The search looks among 15 crystals of space group P-3m1 for one with a maximum zone-centre phonon frequency without LO shift of 348.6 cm⁻¹ ± 20.0 cm⁻¹. Candidates are calculated one by one with r2SCAN in the unnamed code. Earlier calculations already provide the volume per atom for each candidate. These values are:

| candidate | volume per atom (Å³) |
|---|---|
| CaAl2Ga2 | 22.353 |
| Nb2Mo | 17.091 |
| Sc2AlN3 | 10.336 |
| VMoN2 | 9.272 |
| TaMo2C2N | 10.560 |
| CdPb2SeS2 | 25.250 |
| Al3Pd2 | 15.893 |
| K2RhF6 | 14.493 |
| Ca2ZnO3 | 12.251 |
| BaSr2MgSn2O8 | 15.333 |
| TiTaN2 | 10.291 |
| NiSn2 | 20.271 |
| BaCd2P2 | 25.748 |
| MgHfIn2O6 | 12.669 |
| ScAlCu2O4 | 11.307 |

Earlier results show a trend for crystals of space group P-3m1. Those whose volume per atom is larger mostly have a lower maximum zone-centre phonon frequency without LO shift, and this guides the selection.

For MgHfIn2O6, the first candidate, the maximum zone-centre phonon frequency without LO shift comes out at 686.7 cm⁻¹. Since the value is above the target, the next candidate has a larger volume per atom: NiSn2 at 20.271 Å³, giving 197.5 cm⁻¹. From a straight line through the last two points, the target lies at a volume per atom of about 17.923 Å³, so Nb2Mo, the nearest remaining candidate at 17.091 Å³, is next and gives 199.3 cm⁻¹. Below target, so the search moves to K2RhF6, with a smaller volume per atom (14.493 Å³), and obtains 586.2 cm⁻¹. Joining the last two results by a straight line gives a volume per atom of roughly 16.088 Å³. Among those left, Al3Pd2 is nearest at 15.893 Å³. It yields 337.9 cm⁻¹. This crystal fits the requirement within the tolerance, which completes the search after five runs.